At what biaxial strain in its plane does the minimum direct gap of MgSnSeS (single layer) come to 2.25 eV? A result within 0.01 eV is accepted, and each run is made with HSE06 in VASP. The crystal structures had been relaxed with PBEsol before these calculations were made. Only a limited set of settings is available for the calculations, namely 0, +0.75, +1.5 and +2.25 %.

First, the calculation is carried out at 0 %. The result is 2.42 eV. The value from the first run, made at a limiting setting, is too high. The search is thus confined to one side, and +0.75 % is tried next, giving 2.33 eV.

The linear estimate from the last two runs is about +1.42 %. Since +1.5 % is the nearest available setting, it is chosen, and it gives 2.25 eV. Since this lies within the tolerance, no further run is needed.